The task is to find the biaxial strain in the (001) plane at which MoGe2 (I4/mmm) has an in-plane stress of 2.9 GPa, within 0.4 GPa. The calculations are carried out with r2SCAN in GPAW 26.7.0. Calculations can only be run at the following settings: -1, -0.5, +0.5 and +1 %.

We start at +0.5 %, which gives 2.0 GPa. The current value is too low, and more stretching needs more tensile stress. This points towards +1 %, where the result is 3.9 GPa. The target of 2.9 GPa lies between the results for +0.5 % and +1 %, which are neighbouring settings, but neither result falls within the tolerance. The closer of the two is +0.5 %, with 2.0 GPa. A straight line between the two results would reach the target at about +0.74 %.